The task is to pick out, among 12 crystals that contain nitrogen, one with a density of 8.449 g/cm³, within 0.200 g/cm³. Each candidate is calculated in turn with PET-OMat-S in UPET. The table below lists the mean atomic mass of each candidate, which is already known.

| candidate | mean atomic mass (u) |
|---|---|
| HfTi5C3N3 (Pm) | 41.32 |
| Nb2MoN3 (P-3m1) | 53.96 |
| BaSi6N8 (Imm2) | 27.86 |
| Zr4CN3 (I4/mmm) | 52.37 |
| Zr3NbN4 (Pm-3m) | 52.83 |
| B5P4N (Cm) | 19.20 |
| Zr5C2N3 (C2/m) | 52.22 |
| TaNb2N3 (I4/mmm) | 68.13 |
| Sc3GaN4 (Fmmm) | 32.58 |
| Nb5C2N3 (C2/m) | 53.06 |
| HfTiNb2N4 (P2/m) | 58.52 |
| Nb3CrN4 (Imm2) | 48.34 |

Earlier results for crystals that contain nitrogen offer a useful guide: among them, a higher mean atomic mass mostly goes with a higher density. That pattern shapes the choice of which candidate to try. The search starts with Zr3NbN4, which gives 7.411 g/cm³. That is too low, so the next candidate should have a higher mean atomic mass: HfTiNb2N4, with 58.52 u. It gives 8.942 g/cm³. Drawing a straight line through the two latest results suggests a mean atomic mass of roughly 56.69 u. The nearest remaining candidate is Nb2MoN3, at 53.96 u, which yields 8.350 g/cm³. With that, the target of 8.449 g/cm³ is met within the tolerance, and the search has found its crystal after three runs.